Among 13 films that contain cadmium, which has a surface energy of 0.719 J/m², within 0.020 J/m²? We calculate the surface energy for one candidate after another with MACE-MPA-0 in MACE.

Earlier calculations give the following values of mean nearest-neighbour distance for the candidates.

```
candidate	crystal structure	film	mean nearest-neighbour distance (Å)
Zn3CdO4(11-20)	P3m1	6.6 Å	1.9673
CdAs2O6(11-20)	P-31m	7.3 Å	1.8601
HfAl2CdO6(11-20)	P-3m1	5.1 Å	1.8702
CdRh2Pb3(110)	Fmm2	7.5 Å	2.7730
Zn2CdSe2S(010)	Cm	8.1 Å	2.4021
Cd2AgAuSb2(11-20)	R3m	4.7 Å	2.7611
MgZn3Cd2S6(10-10)	P31m	11.7 Å	2.3729
CdPbTeS(11-20)	R3m	4.2 Å	2.6938
ZnCdHg2S4(010)	Cm	8.2 Å	2.4324
CdSnO3(0001)	R-3	20.0 Å	2.1106
Al2Cd(100)	Immm	13.0 Å	2.7850
MgCd4Te5(100)	Imm2	4.7 Å	2.7773
Zn2CdS3(100)	I-4m2	5.9 Å	2.3647
```

The choice is guided by a trend seen in earlier results for films that contain cadmium: a larger mean nearest-neighbour distance mostly comes with a lower surface energy.

We begin with Al2Cd(100) and obtain 0.577 J/m².

The result falls short of the target. We therefore choose CdPbTeS(11-20), whose mean nearest-neighbour distance is smaller (2.6938 Å), and obtain 0.077 J/m².

Contrary to the expected trend, CdPbTeS(11-20) lies further from the target. The mean nearest-neighbour distance alone does not decide the outcome, and we proceed. Being below the target, this calls for a candidate with a smaller mean nearest-neighbour distance. CdAs2O6(11-20), at 1.8601 Å, gives 0.903 J/m².

Drawing a straight line through the last two points gives a target mean nearest-neighbour distance of about 2.0458 Å. The candidate closest to this is CdSnO3(0001), with 2.1106 Å. It yields 0.626 J/m².

From the last two results, a linear estimate gives a mean nearest-neighbour distance of roughly 2.0265 Å. Among the candidates left, Zn3CdO4(11-20) is nearest with 1.9673 Å. The result is 0.717 J/m².

This is the required crystal. The search took five runs.